At which biaxial strain in its plane does the ionisation energy of Bi2Sb4Te6Se3 (single layer) reach 5.51 eV, within 0.01 eV? Calculations with r2SCAN in VASP 6.6.1 answer this. The structures used here come from an earlier relaxation with PBE. Runs are possible at 0, +1, +2 and +4 % and at no other setting.

A first run is made at 0 %, and it gives 5.30 eV. Next comes +1 %, which gives 5.35 eV. It is chosen because the first run, made at the extreme setting, gave a value that was too low, so only settings on the opposite side are left to try. The linear estimate from the last two runs is about +4.2 %. The closest setting we can use is +4 %, and there the result is 5.51 eV. Since this value lies within the tolerance, no further run is needed.

The table below lists every run described above, in the order in which it was made.

```
strain (%)  ionisation energy (eV)
0                             5.30
1                             5.35
4                             5.51
```